Calculations with PET-MAD-S 1.6 in UPET are used to determine the biaxial strain in the (0001) plane at which ZnIn2SiO6 (R-3) has a density of 6.615 g/cm³, within 0.020 g/cm³. Because the runs were restricted to 0, +1, +2 and +3 %, intermediate settings are not considered here.

At 0 %, the initial calculation yields 6.703 g/cm³. As the result is too high and stretching a crystal usually lowers its density, the search moves to +1 %. That run gives 6.603 g/cm³. That value is acceptable, and the search is complete. Between the runs, interpolation gives about +0.88 % as the setting for exactly 6.615 g/cm³.